Which of 12 crystals that contain indium has a band gap of 1.12 eV, within 0.10 eV? Candidates are calculated one after another with r2SCAN, run in VASP.

The candidates and their formation energy, taken from earlier calculations:

| candidate | structure | formation energy (eV/atom) |
|---|---|---|
| YAl2InN4 | Pmmm | −0.84 |
| ScGa2InSe6 | P-3m1 | −0.86 |
| ScInO3 | Pna2_1 | −2.82 |
| Hf2InCuO6 | R3 | −2.75 |
| InAs | NiAs type | −0.10 |
| In4Sb3As | P-43m | −0.26 |
| ZnIn2S4 | I-4 | −0.82 |
| InBAsN | P3m1 | −0.17 |
| Zr2InSi | P6_3/mmc | −0.50 |
| Ba2NbInO6 | Fm-3m | −2.95 |
| InAuO2 | R-3m | −1.20 |
| AlGaInBiSb4 | Ama2 | −0.05 |

Earlier results for crystals that contain indium show that those with a higher formation energy mostly have a smaller band gap. This was used to guide the choice.

A first calculation, for AlGaInBiSb4, gives 0.00 eV.

Too low. Next comes ScGa2InSe6, whose formation energy is lower (−0.86 eV/atom). Result: 0.00 eV.

The value lies below the target. A lower formation energy is therefore sought, and InAuO2, at −1.20 eV/atom, gives 0.26 eV.

Below target, so the next candidate has a lower formation energy: Hf2InCuO6 at −2.75 eV/atom, giving 1.38 eV.

Between −2.75 eV/atom and −1.20 eV/atom is where the formation energy of the wanted crystal is expected to lie, according to the results obtained and the rule followed. No untried candidate is found there, so the search is ended without a match. Of the crystals computed, Hf2InCuO6 came closest, at 1.38 eV. In total, four runs were made.